Goal: among 13 films with (100) faces, find one whose ionisation energy is 4.27 eV, allowing 0.20 eV either way. We run PBEsol in Quantum ESPRESSO for one candidate at a time. From previous calculations, we already know the mean nearest-neighbour distance of every candidate. They are listed below.

```
candidate         crystal structure                   film  mean nearest-neighbour distance (Å)
Sc3In2N5(100)                  C2/m                 18.6 Å                                2.158
HfMoO5(100)                  Pmn2_1                  5.7 Å                                1.826
MgSiO3(100)                    C2/m                  5.2 Å                                1.768
InAlN2(100)                  Pna2_1                  8.6 Å                                1.894
Sc2GeTe2Se2(100)               Imm2                 14.0 Å                                2.657
Cd5TeSe2S2(100)               I-4m2                  6.5 Å                                2.552
TiO2(100)                      Pbcn                  6.8 Å                                1.834
SiO2(100)                    rutile                 12.6 Å                                1.745
HfTiO4(100)                       –  8 Å, O at the surface                                1.895
PdF4(100)                    I4_1md                  6.6 Å                                1.895
Pb4TeSe2S(100)               I4/mmm                  6.2 Å                                2.799
PtGeSe(100)                  Pca2_1                  6.0 Å                                2.402
GaTlSe2(100)                 I4/mcm                 11.9 Å                                2.625
```

To choose among the candidates, we lean on earlier results for films with (100) faces. In those, a larger mean nearest-neighbour distance mostly came with a lower ionisation energy. Starting with HfTiO4(100), we get 6.89 eV. That is too high, so we pick a crystal with a larger mean nearest-neighbour distance next: Cd5TeSe2S2(100), whose mean nearest-neighbour distance is 2.552 Å. It gives 5.32 eV. Too high, so the next candidate should have a larger mean nearest-neighbour distance. We take Pb4TeSe2S(100) (2.799 Å) and get 4.28 eV. So this crystal matches within the tolerance, and the search stops here.